The task is to find, among 10 crystals that contain sulfur, one with a Debye temperature of 190.9 K within 6.0 K. Candidates are calculated one by one with PET-OMAD-S in UPET.

Known values of the mean atomic mass for all candidates:

| candidate | mean atomic mass (u) |
|---|---|
| Ba4SeS3 (Pm-3m) | 91 |
| AlInS3 (P6_3/mmc) | 48 |
| Zn2CdHgSe2S2 (P3m1) | 83 |
| ZrS2 (P2_1/c) | 52 |
| NbAg3Te3S (R3m) | 104 |
| Cu2HgSiTeSeS2 (Cm) | 78 |
| ReTeS (F-43m) | 115 |
| Sn4TeSe2S (C2/m) | 99 |
| Mg6TeSe3S2 (C2) | 48 |
| Cd5Te2SeS2 (I-4m2) | 96 |

The search is guided by a trend seen in earlier results for crystals that contain sulfur: where the mean atomic mass is higher, the Debye temperature is mostly lower. The calculation for Mg6TeSe3S2 comes first and yields 244.3 K. The value is too high. With a higher mean atomic mass of 78 u, Cu2HgSiTeSeS2 is next and gives 234.9 K. To lower the result, a crystal with a higher mean atomic mass is taken: Cd5Te2SeS2 (96 u). Its result is 180.2 K. By a linear estimate, the target lies at a mean atomic mass of about 92 u. The next candidate is Ba4SeS3, nearest at 91 u, with a result of 233.9 K. After four runs, no crystal has been found. The results and the guiding rule place the mean atomic mass of the wanted crystal between 91 u and 96 u. None of the remaining candidates has a mean atomic mass in this interval. The nearest value, 180.2 K, belongs to Cd5Te2SeS2.